**Searching crystals that contain calcium for a target effective hole mass**

Which of 16 crystals that contain calcium has an effective hole mass of 1.45 mₑ, within 0.09 mₑ? The effective hole mass is calculated with PBE in CP2K, one candidate at a time. Before these calculations, the structures had been relaxed with another method, PBEsol. Values of the minimum direct gap for all candidates, known from earlier calculations, are given here.

| candidate | structure | minimum direct gap (eV) |
|---|---|---|
| SrCa3O4 | R-3m | 3.8 |
| Ca4SbAsO | I4mm | 1.3 |
| Ca2TeO5 | C2/c | 2.6 |
| Ba2Ca3As2O2 | I4/mmm | 1.2 |
| BaCaTi2O6 | Pm | 2.3 |
| CaGeSe3 | R3c | 1.0 |
| Ca2ZrPbO6 | Fm-3m | 3.0 |
| SrCa2Ti3O9 | Amm2 | 2.3 |
| Sr2CaWO6 | Pmmn | 3.0 |
| Ca6SnO8 | Fm-3m | 3.3 |
| CaLi2Ta2O7 | I4/mmm | 2.8 |
| Ca2TaBiO6 | Pmm2 | 2.0 |
| Ca5Br8Cl2 | P4/n | 4.5 |
| SrCaMg4Bi4 | P2/m | 0.6 |
| Ca2TiSnO6 | P4/mmm | 2.5 |
| Ca2ZrTiO6 | R3m | 2.9 |

Within crystals that contain calcium, the effective hole mass has mostly been larger where the minimum direct gap is larger, according to earlier results. This rule, limited to crystals that contain calcium, steers the choice of candidates.

The first calculation, for Ca2TiSnO6, gives an effective hole mass of 1.21 mₑ. Because this is too low, we try Ca2ZrTiO6, which has a larger minimum direct gap (2.9 eV), and obtain 1.43 mₑ. That is within the tolerance of the target, and this crystal is the one we wanted.